**LiInO2 (R-3m): adjusting strain along [0001] under uniaxial stress to reach a target transverse strain**

This search concerns LiInO2 (R-3m): which strain along [0001] under uniaxial stress gives a transverse strain of -0.102 %, within 0.020 %? Each run is an LAK calculation in VASP. We can only run the calculations at -1.5, -0.75, +0.75 and +1.5 %.

We start at -1.5 % and get 0.218 %. The current value is too high. From physics, a crystal that is stretched in one direction usually shrinks across it. That points us to -0.75 %, and the run gives 0.102 %.

Following a straight line through the two latest results, the target should lie near +0.57 %. The run at +0.75 %, the nearest setting, gives -0.094 %. The value lies within the tolerance of the target, so no further runs are needed.